**Crystals that contain platinum selected by Debye temperature**

Calculations with MACE-MPA-0 in MACE, carried out for one candidate at a time, are used to find which of 11 crystals that contain platinum has a Debye temperature of 188.01 K within 10.00 K.

The following table gives the known mean atomic mass of every candidate.

```
candidate    structure  mean atomic mass (u)
Co5NiPt2          Immm                 92.94
Ti4Pt4Sn3Pb      P-43m                127.93
NiPtRu2             Cm                113.98
GaIn3Pt2         P-4m2                134.06
Ni5PtSi4Ge2         Pm                 62.18
TiPdPt2           P4mm                136.11
Ga2PdPt5        I4/mmm                152.66
Cu2Pt3           P-3m1                142.47
AuPt            P4/mmm                196.03
MnFe7Ni5Pt        P4mm                 66.74
CoNiPtSi6         Imm2                 53.47
```

In earlier work on crystals that contain platinum, crystals with a higher mean atomic mass were mostly found to have a lower Debye temperature. The search uses this tendency to select candidates.

For the first candidate, TiPdPt2, the calculation gives 271.52 K.

The value lies above the target. The search therefore moves to Ga2PdPt5, with a higher mean atomic mass of 152.66 u, and obtains 260.63 K.

Since the result is too high, AuPt is chosen next for its higher mean atomic mass (196.03 u). Its calculation yields 186.66 K.

The result matches the target of 188.01 K within the tolerance, so this is the crystal that was looked for.